Searching crystals of space group P4_2/mnm for a given Debye temperature

Which of these 8 crystals of space group P4_2/mnm has a Debye temperature of 773.47 K? We accept anything within 20.00 K and check candidates one by one with PBE calculations in VASP.

Here is the mean nearest-neighbour distance for each candidate, known from earlier calculations:

| candidate | mean nearest-neighbour distance (Å) |
|---|---|
| GeO2 | 1.9007 |
| MnF2 | 2.1181 |
| Li3AgO3 | 1.9503 |
| NiF2 | 2.0208 |
| ZnO | 1.9714 |
| SnO2 | 2.0919 |
| SiO2 | 1.7752 |
| HfO2 | 2.0954 |

Earlier results for crystals of space group P4_2/mnm show that those with a larger mean nearest-neighbour distance mostly have a lower Debye temperature, and we use this to guide the choice. We begin with Li3AgO3. The calculation gives 444.93 K. As the result falls short of the target, SiO2, with a smaller mean nearest-neighbour distance of 1.7752 Å, is calculated next and gives 1145.80 K. From the last two results, a straight line says we need a mean nearest-neighbour distance of roughly 1.8682 Å. Among the remaining crystals, GeO2 is nearest with 1.9007 Å. Its result is 701.61 K. One thing to write down before we move on: this search finished without a hit. The rule we searched by and the numbers so far both point to a mean nearest-neighbour distance between 1.7752 Å and 1.9007 Å, yet none of the candidates left untried has one in that range. Of everything we ran, GeO2 came closest, at 701.61 K.